We want a crystal among 9 cadmium-doped crystals whose substitution energy is 4.2 eV to within 0.4 eV. Each candidate is calculated separately with PBEsol in the unnamed code.

Earlier calculations give the distance to the site's neighbours of each candidate:

| candidate | crystal structure | defect | mean distance to neighbours (Å) |
|---|---|---|---|
| Mg3Sc | Cu3Au type | Cd-doped, cell of 32 atoms | 3.14 |
| CaSc2O4 | Cmcm | Cd-doped, cell of 42 atoms | 2.38 |
| Sc2GaInN4 | P2_1/m | Cd-doped, cell of 32 atoms | 2.30 |
| Si2N2O | Cmc2_1 | Cd-doped, cell of 40 atoms | 2.10 |
| Ga4SbAs2N | Pmm2 | Cd-doped, cell of 32 atoms | 2.40 |
| ZrAg5 | P4/mmm | Cd-doped, cell of 24 atoms | 2.96 |
| Ga5In2P7 | Imm2 | Cd-doped, cell of 28 atoms | 2.51 |
| PbTiO3 | P4mm | Cd-doped, cell of 40 atoms | 2.20 |
| MoB4 | Immm | Cd-doped, cell of 25 atoms | 2.27 |

Earlier calculations on cadmium-doped crystals show distances to the site's neighbours and substitution energies mostly moving in opposite directions: a larger distance to the site's neighbours tends to come with a lower substitution energy. The search relies on this. The search starts with Cd-doped Ga5In2P7, which yields 0.9 eV. The value is too low. Moving to a smaller distance to the site's neighbours, we take Cd-doped PbTiO3, whose distance to the site's neighbours is 2.20 Å, and obtain 8.8 eV. The last two results, joined by a straight line, point to a distance to the site's neighbours of roughly 2.38 Å. Among those left, Cd-doped CaSc2O4 is closest at 2.38 Å, and its result is 4.3 eV. This crystal is the match, and the search concludes.